We looked for a band gap of 1.9 eV, within 0.2 eV, among 11 crystals of two elements. One candidate at a time was calculated with r2SCAN+rVV10 in the unnamed code. The mean atomic mass of each candidate is already known and is listed below.

| candidate | mean atomic mass (u) |
|---|---|
| CuF2 (P2_1/c) | 33.8 |
| SnS (GeS type) | 75.4 |
| TaC (rock salt) | 96.5 |
| TeO2 (P4_12_12) | 53.2 |
| SnSe (Fm-3m) | 98.8 |
| BN (Fmm2) | 12.4 |
| AlPd (CsCl type) | 66.7 |
| LaN (rock salt) | 76.5 |
| La2S3 (Pnma) | 74.8 |
| KCl (rock salt) | 37.3 |
| SiRh2 (Pnma) | 78.0 |

The search is guided by a trend seen in earlier results for crystals of two elements. In these, a higher mean atomic mass is mostly accompanied by a smaller band gap. SiRh2 was calculated first and gave a band gap of 0.0 eV. The value was too low. The next candidate, TeO2, has a lower mean atomic mass of 53.2 u, and it gave 3.4 eV. A linear estimate based on the last two results points to a mean atomic mass of about 64.1 u. The next candidate was therefore AlPd, at 66.7 u, which gave 0.0 eV. The search ended without a match. Given the results so far and the rule that guided the search, the wanted crystal should have a mean atomic mass between 53.2 u and 66.7 u. None of the untried candidates falls within this interval. The closest result was that of TeO2, at 3.4 eV.